For MgHgS2 (P-4m2), the question is which pressure brings the minimum direct gap to 1.005 eV, within 0.008 eV. Runs with LDA in FLEUR MaX-R8.1 settle it. The structures used here are not relaxed with the present method but had been relaxed earlier with PBEsol. For this question the available settings are 0, 1, 2 and 4 GPa, and the answer must be drawn from among them.

The first run, at 0 GPa, gives 0.965 eV.

Because the opening run used a setting at the end of the range and fell short, every remaining candidate lies on a single side of it. We take 1 GPa next and obtain 1.006 eV. This is close enough to the target, and no further run is needed.